# Locating a crystal with a given mean nearest-neighbour distance among crystals that contain indium

Using Quantum ESPRESSO with WC, we calculate the mean nearest-neighbour distance of 13 crystals that contain indium, one at a time, looking for a value of 2.670 Å within 0.040 Å. Each candidate is listed below together with its mean atomic mass, which is known in advance.

```
candidate	mean atomic mass (u)
Sc2AlInN4 (Cmmm)	36.0
InAlN2 (P3m1)	42.5
MgIn3 (Cu3Au type)	92.2
AlInP2 (P-4m2)	50.9
AlInBiP (P3m1)	95.4
GaInCu2O4 (P2/m)	47.0
InO (I4/mmm)	65.4
AlInAu6 (P4/mmm)	165.5
Sc3InO (Pm-3m)	53.1
ZnIn4CdO8 (F-43m)	54.6
LuInN2 (P4/mmm)	79.5
AlInO2 (I4mm)	43.4
In2Pt (antifluorite)	141.6
```

To guide the choice, we rely on earlier results for crystals that contain indium: where the mean atomic mass is higher, the mean nearest-neighbour distance is mostly larger as well.

1. First, GaInCu2O4 is calculated, giving a mean nearest-neighbour distance of 1.891 Å.
2. Since the value is too low, we try In2Pt, whose mean atomic mass is higher at 141.6 u. The result is 2.767 Å.
3. Since the value is too high, we try AlInBiP, whose mean atomic mass is lower at 95.4 u. The result is 2.512 Å.

Over three runs, no crystal matched. Taking the results and the search rule together, the mean atomic mass of the crystal sought ought to lie between 95.4 u and 141.6 u. No candidate left untried has a value in that range, so the search ends here. The best result was 2.767 Å, for In2Pt.